# Matching a specified volume per atom among crystals that contain sulfur

Objective: identify which of 12 crystals that contain sulfur has a volume per atom of 22.75 Å³, within 0.50 Å³. The volume per atom is calculated for one candidate at a time with PET-OMat-S in UPET 0.3.1.

Known values of mean atomic mass for all candidates:

```json
[
  {"candidate": "CdSnPbS3", "structure": "P3m1", "mean atomic mass (u)": 89.1},
  {"candidate": "Ag2As2TeSe2S3", "structure": "Cm", "mean atomic mass (u)": 74.7},
  {"candidate": "CuSbS2", "structure": "P3m1", "mean atomic mass (u)": 62.4},
  {"candidate": "CaTi2S4", "structure": "spinel", "mean atomic mass (u)": 37.7},
  {"candidate": "TiNiBi2S6", "structure": "R3", "mean atomic mass (u)": 71.7},
  {"candidate": "Cu2S", "structure": "antifluorite", "mean atomic mass (u)": 53.1},
  {"candidate": "MnZnCo4S8", "structure": "F-43m", "mean atomic mass (u)": 43.8},
  {"candidate": "Zn5TeSeS3", "structure": "Imm2", "mean atomic mass (u)": 63.0},
  {"candidate": "TiZnCu2Se2S2", "structure": "C2", "mean atomic mass (u)": 57.8},
  {"candidate": "TlBiS2", "structure": "R-3m", "mean atomic mass (u)": 119.4},
  {"candidate": "Sb2Te2S", "structure": "C2/m", "mean atomic mass (u)": 106.2},
  {"candidate": "Zn2TeS", "structure": "P-4m2", "mean atomic mass (u)": 72.6}
]
```

Earlier results for crystals that contain sulfur show that those with a higher mean atomic mass mostly have a larger volume per atom. This guides the choice of candidates.

Candidate 1: MnZnCo4S8. Calculated volume per atom: 15.98 Å³.

Since the value falls short of the target, the search moves to a higher mean atomic mass. Ag2As2TeSe2S3, at 74.7 u, gives 27.91 Å³.

A straight line through the last two results puts the target at a mean atomic mass of about 61.3 u. Of the remaining candidates, CuSbS2 (62.4 u) comes nearest. It gives 22.49 Å³.

This crystal is the one sought, and the search ends.